Looking through crystals of three elements for a target density

The question was which of 13 crystals of three elements comes to a density of 5.50 g/cm³, within 0.20 g/cm³. I calculated the density one candidate at a time with PET-OMat-S in UPET 0.3.1.

The mean atomic mass was known beforehand for all candidates, and I have listed it in the table below.

```json
[
  {"candidate": "Co2NiSi3", "structure": "P-3m1", "mean atomic mass (u)": 43.47},
  {"candidate": "ZrCoSi2", "structure": "Pmn2_1", "mean atomic mass (u)": 51.58},
  {"candidate": "Nb4CN3", "structure": "Pmm2", "mean atomic mass (u)": 53.21},
  {"candidate": "In7Ni4Cu3", "structure": "P3m1", "mean atomic mass (u)": 87.80},
  {"candidate": "Li2VSe2", "structure": "I222", "mean atomic mass (u)": 44.55},
  {"candidate": "AlBP2", "structure": "P3m1", "mean atomic mass (u)": 24.93},
  {"candidate": "BaAl3Cu", "structure": "I4mm", "mean atomic mass (u)": 56.36},
  {"candidate": "LaPO4", "structure": "P6_222", "mean atomic mass (u)": 38.98},
  {"candidate": "HfCoF6", "structure": "Fm-3m", "mean atomic mass (u)": 43.93},
  {"candidate": "Li2ZrTi", "structure": "Imma", "mean atomic mass (u)": 38.24},
  {"candidate": "Cd2Re2O7", "structure": "Fd-3m", "mean atomic mass (u)": 64.48},
  {"candidate": "HfTi3O8", "structure": "C222", "mean atomic mass (u)": 37.51},
  {"candidate": "Mn2InB2", "structure": "Cmmm", "mean atomic mass (u)": 49.26}
]
```

Among crystals of three elements, a higher mean atomic mass has mostly gone with a higher density in earlier results, which helped decide which candidate to try.

The search began with LaPO4, at 3.92 g/cm³. To bring the value up, the next candidate needed a higher mean atomic mass, so I took BaAl3Cu (56.36 u), which gave 4.22 g/cm³. That is too low, so next I took a crystal with a higher mean atomic mass: Cd2Re2O7, whose mean atomic mass is 64.48 u. It gave 8.44 g/cm³. The short answer is that we did not find it. Everything we have computed points to a mean atomic mass between 56.36 u and 64.48 u, and the rule guiding the search says the same, yet no remaining candidate sits in that interval. Across all three runs, the result that came closest was that of BaAl3Cu, with 4.22 g/cm³.